The target was a mean nearest-neighbour distance of 1.8992 Å for Hf2TiGeO8 (Cm), within 0.0005 Å, reached by varying the biaxial strain in the (001) plane. The calculations used PBEsol in Quantum ESPRESSO 7.5. Runs were possible only at -0.5, 0, +0.5 and +1 %.

The search started at +0.5 %, which gave 1.9031 Å. The value so far was too high. Since stretching a crystal usually moves its atoms apart, the next run used -0.5 %, which gave 1.8960 Å. A straight line through the two latest runs gave about -0.05 % for the target, so the next run was at 0 %, the closest available. It gave 1.8995 Å. This was within the tolerance, and the search for 1.8992 Å ended after three runs.